The aim was to identify, among 8 crystals of space group Pc that contain selenium, a crystal whose lattice parameter b is 9.10 Å to within 0.08 Å, with each candidate calculated in turn by MACE-MPA-0 in MACE 0.3.16. The mean atomic mass of each candidate, which was already known, is listed in the following table.

```
candidate  mean atomic mass (u)
HfVSe4                    90.89
ZrHfSe4                   97.60
InAgTeSe                 107.32
ZrVSe4                    76.34
VMoSe4                    77.13
HfTiSe4                   90.37
Fe2GeSeS2                 54.57
SnSeS                     76.58
```

Since earlier results for crystals of space group Pc that contain selenium show that a higher mean atomic mass mostly goes with a larger lattice parameter b, the candidates are chosen with this in mind.

The first candidate is ZrHfSe4, with a calculated lattice parameter b of 6.78 Å.

With the result below the target, we turned to InAgTeSe, whose mean atomic mass of 107.32 u is higher, and found 9.07 Å.

This crystal is therefore the one that was looked for, and the search ends after two runs.